Using PBE in VASP, we look for a crystal with a minimum direct gap of 0.794 eV, within 0.040 eV, among 10 films that contain mercury. The candidates are calculated one by one. From earlier calculations we already know the mean nearest-neighbour distance of every candidate. Here they are:

```
candidate         crystal structure   film  mean nearest-neighbour distance (Å)
CdHg4S5(100)                  I-4m2  6.4 Å                                2.527
Cd4HgS5(11-20)                  R3m  4.2 Å                                2.483
MgHgS2(11-20)                   R3m  4.1 Å                                2.397
Zn2Hg3Te4Se(010)                 Cm  9.0 Å                                2.642
Cd2HgSeS2(11-20)               P3m1  4.3 Å                                2.511
CdHgSeS(11-20)                 P3m1  8.6 Å                                2.555
Hg5Te3Se2(100)                 Imm2  9.2 Å                                2.702
Zn4HgTeSe4(100)                Imm2  8.4 Å                                2.484
ZnHg2Te2Se(100)               I-4m2  6.7 Å                                2.674
MgHg4S5(11-20)                  R3m  6.3 Å                                2.490
```

We pick candidates with one trend in mind. In earlier results for films that contain mercury, a larger mean nearest-neighbour distance mostly came with a smaller minimum direct gap.

1. First we calculate Cd4HgS5(11-20) and obtain 1.866 eV.
2. The value is too high, so we choose Zn2Hg3Te4Se(010), which has a larger mean nearest-neighbour distance of 2.642 Å. The calculation gives 0.876 eV.
3. The last two results, joined by a straight line, point to a mean nearest-neighbour distance of about 2.655 Å. Among those left, ZnHg2Te2Se(100) is closest at 2.674 Å. It gives 0.803 eV.

That is close enough to the target of 0.794 eV, so the search ends with this crystal after three runs.